At which thickness of a film with (111) faces does the mean nearest-neighbour distance of Ti (fcc) reach 2.66 Å, within 0.01 Å? We answer this with PBE calculations in Quantum ESPRESSO. The available settings are 4.7, 9.5, 14.2 and 19 Å. Runs at any other setting are not possible.

At 9.5 Å, the first run gives 2.77 Å. This lies above the target. A second run at 4.7 Å shows the direction. It gives 2.66 Å. The value matches 2.66 Å within the tolerance, and no further run is needed.